For AlGa (P4/mmm), we seek the pressure giving a change in volume per atom of -7.095 %, with a tolerance of 0.300 %, from MACE-MPA-0 calculations carried out in MACE. Calculations are available only at 2, 4, 6 and 8 GPa.

A first run at 8 GPa returns -8.647 %. At the extreme setting the first result was too low, which leaves settings on one side only. The next run, at 6 GPa, gave -6.899 %.

This result lies within the tolerance, which ends the search after two runs. Exactly -7.095 % would follow at about 6.22 GPa, by interpolation between the runs.